Goal: a strain normal to the plane of −0.363 % for BaO (NiAs type), within 0.050 %, by adjusting the biaxial strain in the (0001) plane. Calculations: rigid-ion Morse, LAMMPS. Runs are possible at -1, -0.5, +0.5 and +1 % and at no other settings.

The first run, at −1 %, gives 0.538 %. The result so far is too high. Since a crystal that is stretched in a plane usually gets thinner across it, I moved to −0.5 %, which gives 0.265 %.

The linear estimate from the last two points is about +0.65 %. I ran the closest available setting, +0.5 %, and got −0.263 %. Right direction, not far enough yet. Next is +1 %, giving −0.518 %. I stopped here without a setting that works. The neighbours +0.5 % and +1 % give results on either side of −0.363 %, and neither falls within the tolerance. +0.5 % comes closest with −0.263 %. Interpolating linearly between them gives about +0.70 %.